I want to know at which biaxial strain in the (110) plane the strain normal to the plane of TaRuPb2O6 (P4/mmm) comes to 2.0 %, within 0.2 %. To find out, I run r2SCAN calculations in GPAW. The settings at which I am able to carry out runs are -2, -1, +1 and +2 %.

I start with a run at +2 % and obtain -1.8 %. My result is too low at this point. Since a crystal that is stretched in a plane usually gets thinner across it, the next setting should be -1 %. It gives 1.0 %. A straight line through the last two runs reaches the target at about -2.1 %. The nearest setting available is -2 %, which gives 1.9 %. The result is close enough to the target, so I end the search after three runs.